The pressure that gives CdS (zinc blende) a chosen maximum zone-centre phonon frequency without LO shift

For CdS (zinc blende), the maximum zone-centre phonon frequency without LO shift depends on pressure. The aim is a value of 258.91 cm⁻¹, within 2.00 cm⁻¹. The calculations are done with PBEsol in VASP. The settings at which a calculation may be performed are restricted to 0, 2, 4 and 6 GPa.

The first result is 234.69 cm⁻¹. It comes from the run at 0 GPa.

The first value was too low. It came from a setting at the end of the range. Every other setting lies on the same side. We try 2 GPa and get 247.58 cm⁻¹.

A linear estimate puts the target near 3.8 GPa. The nearest setting available is 4 GPa. There the result is 259.20 cm⁻¹.

The value is close enough to the target. No further runs are needed.

The table below lists every run. The runs appear in the order in which they were made.

```
pressure (GPa)  max. phonon at Γ, no LO shift (cm⁻¹)
0                                             234.69
2                                             247.58
4                                             259.20
```